The target is a density of 2.1 g/cm³ ± 0.1 g/cm³ for MgSe (zinc blende). The share of Se replaced by S is varied, and each setting is evaluated with PBEsol in GPAW. Calculations are available only at 0, 25, 50 and 100 %.

The first setting tested was 25 %, giving 3.0 g/cm³.

Being above the target, this value calls for a second run to show which way to go. At 0 %, 3.3 g/cm³ was obtained.

The change went the wrong way, so 50 % was calculated next, on the other side, giving 2.7 g/cm³.

The step was too small. A run further along, at 100 %, resulted in 2.1 g/cm³.

The required value of 2.1 g/cm³ is reproduced within the tolerance. No further settings were tried.